Which of the crystals with the rock-salt structure has the bulk modulus we are after

Here is the search for a bulk modulus of 164 GPa, within 9 GPa, among 12 crystals with the rock-salt structure. Each candidate was calculated in turn with optB88-vdW in VASP.

From calculations done before, the mean nearest-neighbour distance of each candidate is as follows:

| candidate | mean nearest-neighbour distance (Å) |
|---|---|
| ScN | 2.2524 |
| ZrN | 2.2979 |
| YN | 2.4475 |
| HfC | 2.3239 |
| TlI | 3.5053 |
| LaBi | 3.3197 |
| InN | 2.3514 |
| TaC | 2.2419 |
| HfN | 2.2662 |
| TiN | 2.1226 |
| ScBi | 3.0068 |
| YBi | 3.1578 |

Among crystals with the rock-salt structure, a larger mean nearest-neighbour distance has mostly gone with a lower bulk modulus in earlier results. That steered which candidate I picked next.

1. First up was TaC, with a result of 325 GPa.
2. With the result too high, ScBi came next because of its larger mean nearest-neighbour distance (3.0068 Å). It gave 60 GPa.
3. Too low, so I picked YN, whose mean nearest-neighbour distance of 2.4475 Å is smaller. Its result was 166 GPa.

That matches the target of 164 GPa, so the search among the crystals ended here after three runs.